This memo describes a search for the share of Rh replaced by Ni at which Rh (fcc) has a volume per atom of 13.535 Å³, with a tolerance of 0.200 Å³. The calculations use PBE in VASP. Calculations are available only at the following settings: 0, 25, 50, 75 and 100 %.

An initial run is made at 0 % and gives 14.037 Å³.

The opening run was placed at the end of the range and returned a value above the target. This leaves candidate settings on one side only. The run at 50 % follows and yields 12.528 Å³.

A straight line through the last two runs reaches the target at about 17 %. The nearest available setting is 25 %, which gives 13.440 Å³.

This satisfies the tolerance, and the search is concluded.